Matching a required effective hole mass within a set of crystals of three elements

For 10 crystals of three elements, the effective hole mass is calculated with vdW-DF-C09 in SIESTA 5.4.2, candidate by candidate, until one reaches 1.69 mₑ within 0.06 mₑ. A prior relaxation with rev-vdW-DF2 provided the crystal structures for these calculations. For each candidate, the minimum direct gap is already known from earlier calculations:

```
candidate          minimum direct gap (eV)
Mo4Te7Se (Pm)                          0.8
GeBi2Te4 (R3m)                         0.4
Ga2PCl (P-6m2)                         0.8
Ge2TeSe (Pmc2_1)                       0.4
InBN2 (Amm2)                           1.7
BSbN2 (Amm2)                           1.6
Sc2Ge2Te5 (P-3m1)                      0.7
Sn2SeS (Pmn2_1)                        0.8
SnBi4Te7 (P-3m1)                       0.4
WMoO6 (Pmc2_1)                         2.2
```

Among crystals of three elements, a larger minimum direct gap mostly goes with a larger effective hole mass, according to earlier results. This guides the choice of candidates.

The first run, for BSbN2, yields an effective hole mass of 1.58 mₑ.

The result is too low, so the next candidate has a larger minimum direct gap: InBN2, with 1.7 eV. It gives 1.26 mₑ.

Against expectation, InBN2 moves the result away from the target. Since minimum direct gap does not account for everything, the search proceeds. With the value too low, WMoO6 follows, with a larger minimum direct gap of 2.2 eV. It yields 1.69 mₑ.

This crystal meets the target of 1.69 mₑ, found after three runs.